## Candidates for a target ionisation energy among sheets that contain selenium

Among 9 sheets that contain selenium, one with an ionisation energy of 4.97 eV, within 0.04 eV, is sought. Calculations use PBE+D4 in CP2K, one candidate per run. Band gap for each candidate, from earlier calculations:

| candidate | form | band gap (eV) |
|---|---|---|
| Bi2As2Te2SeS3 | single layer | 0.46 |
| GaInSeS | single layer | 1.26 |
| BiSbTe2Se | 2 layers | 0.46 |
| Bi2TeSe2 | single layer | 0.88 |
| Al2SeS | single layer | 2.04 |
| GaSe | 2 layers | 1.47 |
| Sb2Te2Se | 2 layers | 0.46 |
| As2Te2Se | single layer | 0.95 |
| InSe | turned 180°, Se over Se | 1.20 |

The choice of candidate follows a trend seen in earlier results for sheets that contain selenium. There, a larger band gap mostly comes with a higher ionisation energy.

InSe is calculated first. Its ionisation energy is 5.73 eV. To bring the value down, a crystal with a smaller band gap is taken: Bi2As2Te2SeS3, at 0.46 eV. Its result is 4.99 eV. This crystal is the one sought. The search is complete.